Finding the pressure that gives In (I4/mmm) the right density

This search looks for the pressure that brings the density of In (I4/mmm) to 7.42 g/cm³, to within 0.03 g/cm³, using PBE in GPAW. Because runs can only be performed at 0, 1, 2, 3 and 4 GPa, the question comes down to choosing among these settings.

The search begins at 3 GPa, where the result is 7.52 g/cm³. It is known that pressure raises the density. Since the value found so far is too high, the search shifts accordingly to 1 GPa, where the result is 7.21 g/cm³.

A straight line through the last two runs reaches the target at about 2.4 GPa. The nearest available setting is 2 GPa, which gives 7.37 g/cm³. The search closes without a match. The target of 7.42 g/cm³ lies between the results for 2 GPa and 3 GPa, two adjacent settings, but both miss by more than the tolerance allows. Of the pair, 2 GPa comes nearest with 7.37 g/cm³. Interpolating linearly between them puts the target at about 2.3 GPa.